### Finding the pressure that gives SrYGaO4 (I4mm) a target change in volume per atom

For SrYGaO4 (I4mm), we search for the pressure that gives a change in volume per atom of -2.7 % within 0.3 %, using PBE in VASP. The data set contains runs at 4, 8, 12 and 16 GPa only.

We start at 8 GPa and obtain -5.0 %.
The value lies below the target. A single run cannot tell the direction, so we try 12 GPa next and obtain -7.0 %.
From a linear estimate through the last two points, the target lies near 3.4 GPa. We take 4 GPa, the nearest setting, and get -2.7 %.
That matches the target of -2.7 % within the tolerance, and the search ends after three runs.